The task is to find the share of Na replaced by Ag at which the density of Na3CuI4 (P-43m) reaches 4.61 g/cm³, within 0.10 g/cm³. We answer this with PBE calculations in VASP 6.6.1. Runs are limited to 0, 33.3, 66.7 and 100 %, and no other setting can be chosen.

A first run at 0 % yields 3.28 g/cm³. With the first result too low and the first setting already at the edge of the range, there is only one direction left to search. Running 66.7 % next gives 4.67 g/cm³.

With that, the target is reached within the tolerance and the workflow stops. Exactly 4.61 g/cm³ would correspond to about 63.8 %, interpolated between the runs.